**Screening crystals that contain nitrogen for a target Young's modulus**

This search covers 12 crystals that contain nitrogen. The aim is a Young's modulus of 162 GPa, with a tolerance of 6 GPa, and the Young's modulus is computed with MACE-MPA-0+D3(BJ) in MACE for one candidate at a time.

Below are the values of volume per atom for all candidates, as obtained in earlier calculations.

| candidate | structure | volume per atom (Å³) |
|---|---|---|
| NaTiCuN2 | P-4m2 | 13.8 |
| Y5GaN6 | P-6m2 | 16.1 |
| In4PN3 | P-43m | 17.6 |
| B2PN | P-6m2 | 11.6 |
| YSc2In2N5 | R-3m | 12.4 |
| HfGe5N4O6 | Cm | 11.5 |
| Ba2SrSi6N2O12 | P3 | 13.6 |
| SiGeN2O | P2_1 | 12.9 |
| AlGa2N3 | Imm2 | 11.1 |
| InBN2 | Pmn2_1 | 9.5 |
| ZrTiSi2N4O2 | P1 | 14.3 |
| Sc7AlN8 | Fmm2 | 12.7 |

We let earlier results guide the search. For crystals that contain nitrogen, those with a larger volume per atom have mostly shown a lower Young's modulus.

For the first candidate, In4PN3, the result is 98 GPa. The target lies higher, so we went to a crystal with a smaller volume per atom: Y5GaN6, at 16.1 Å³, which gives 130 GPa. A linear estimate from the two most recent results gives a volume per atom of about 14.6 Å³. The nearest remaining crystal is ZrTiSi2N4O2, with 14.3 Å³, and it gives 114 GPa. Against the rule of thumb, ZrTiSi2N4O2 takes us further from the target. Clearly the volume per atom is not the only factor. Since the value is too low, we picked Sc7AlN8, which has a smaller volume per atom of 12.7 Å³. The result is 200 GPa. The last two results define a straight line that reaches the target at a volume per atom of about 13.4 Å³. Among those left, Ba2SrSi6N2O12 is closest (13.6 Å³), and its result is 108 GPa. A straight line through the last two results puts the target at a volume per atom of about 13.1 Å³. Of the remaining candidates, SiGeN2O (12.9 Å³) comes nearest, and it gives 164 GPa. With this value inside the tolerance, the search is complete and this crystal is the answer.